Target lattice parameter a: a search over crystals of space group P3

This section looks for a lattice parameter a of 5.219 Å among 9 crystals of space group P3, with a tolerance of 0.050 Å. Calculations use MACE-MPA-0+D3(BJ) in MACE 0.3.16 and are done one by one. For each candidate, the mean atomic mass is known in advance. The values are:

\begin{tabular}{lr}
\hline
candidate & mean atomic mass (u) \\
\hline
Si2GeSnO8 & 31 \\
SiGeSn2O8 & 39 \\
Al4TeSe2S & 53 \\
Ba2GaIn3O8 & 58 \\
Ba2Sc3GaO8 & 43 \\
Sc2AlGa3PN5 & 36 \\
SiGe3O8 & 31 \\
SbAsI3Cl3 & 85 \\
Ba2Al3GaO8 & 40 \\
\hline
\end{tabular}

Earlier data on crystals of space group P3 show a trend. A higher mean atomic mass mostly comes with a larger lattice parameter a.

We start with SiGeSn2O8, which gives 5.340 Å.

The result exceeds the target. We move to Si2GeSnO8, with a lower mean atomic mass of 31 u, and get 5.234 Å.

This meets the target of 5.219 Å. The search ends here.